Search among crystals that contain molybdenum for a target Young's modulus

This section describes a search among 10 crystals that contain molybdenum for a Young's modulus of 455 GPa, with a tolerance of 10 GPa. Calculations are performed with r2SCAN in GPAW 26.7.0, one candidate at a time. Earlier calculations provide the formation energy for each candidate. These values are collected below.

```
candidate  structure  formation energy (eV/atom)
MoSi2         I4/mmm                      -0.462
NbAl6Mo         Cmmm                      -0.396
VMoGe4          Cmme                      -0.113
WMo             Cmmm                      -0.001
MoB2          P6/mmm                      -0.274
VMoSi4          Cmme                      -0.418
WMo        CsCl type                      -0.007
Cd6Mo          Fm-3m                       0.122
VMoSi2Ge2       Aem2                      -0.236
Zn6Mo          Fm-3m                      -0.038
```

The choice of candidates is guided by earlier results for crystals that contain molybdenum, in which a higher formation energy mostly goes with a lower Young's modulus.

The calculation of Zn6Mo is carried out first and gives 132 GPa. This result is below the target, so a crystal with a lower formation energy is taken next: MoSi2, whose formation energy is -0.462 eV/atom. It gives 448 GPa. With this result inside the tolerance, the crystal is identified as the one sought, after two runs.